Which of the 8 crystals of three elements has a band gap within 0.060 eV of 1.491 eV? I calculated the candidates in turn with PBE+D3(BJ), using CP2K. The crystal structures had been relaxed with PBE before these calculations. The candidates and their known mean atomic masses are as follows.

| candidate | structure | mean atomic mass (u) |
|---|---|---|
| BaGeO3 | cubic perovskite | 52 |
| AgGaS2 | I-42d | 60 |
| LaAl3Cu | I4mm | 57 |
| HgZnTe2 | R3m | 130 |
| SrMg2P2 | P-3m1 | 40 |
| Ba3BiAs | P6_3/mmc | 139 |
| K6ZnTe4 | P6_3mc | 74 |
| AlGa2N3 | Imm2 | 35 |

The choice of the next candidate is guided by earlier results for crystals of three elements, in which a higher mean atomic mass mostly coincided with a smaller band gap.

The first candidate is AgGaS2, with a calculated band gap of 0.837 eV.

Since the result is below the target, I chose a crystal with a lower mean atomic mass, namely AlGa2N3 (35 u), which gave 2.257 eV.

A linear estimate from the last two results points to a mean atomic mass near 48 u. The closest remaining candidate is BaGeO3, at 52 u, which gives 0.000 eV.

A linear estimate from the last two points places the target near a mean atomic mass of 41 u. The closest remaining candidate is SrMg2P2, at 40 u, which yielded 1.450 eV.

The result agrees with 1.491 eV, which identifies this crystal as the one sought.